## Finding the share of Zn replaced by Cd that gives ZnS (zinc blende) the wanted maximum zone-centre vibration frequency

The aim here is to find the share of Zn replaced by Cd at which the maximum zone-centre vibration frequency of ZnS (zinc blende) reaches 286.6 cm⁻¹, within 2.0 cm⁻¹. The calculations use PBEsol in VASP. Calculations were possible only at 0, 25, 50, 75 and 100 %.

Starting with 50 %, we get 306.1 cm⁻¹. This is too high, but a single point does not show the direction, so we make a second run at 25 %. The result is 319.2 cm⁻¹. Since the result moved away from the target, we try the other side at 75 %. The result is 298.1 cm⁻¹. The last step went the right way but not far enough, so we go further, to 100 %. It gives 285.6 cm⁻¹. That is close enough to the target of 286.6 cm⁻¹, and the search stops after four runs. From interpolation between the runs, exactly 286.6 cm⁻¹ corresponds to roughly 98.0 %.

For reference, every run from this section is collected in the following table, in the order it was carried out.

\begin{tabular}{lr}
\hline
share replaced (\%) & max. vibration at Γ (cm⁻¹) \\
\hline
50 & 306.1 \\
25 & 319.2 \\
75 & 298.1 \\
100 & 285.6 \\
\hline
\end{tabular}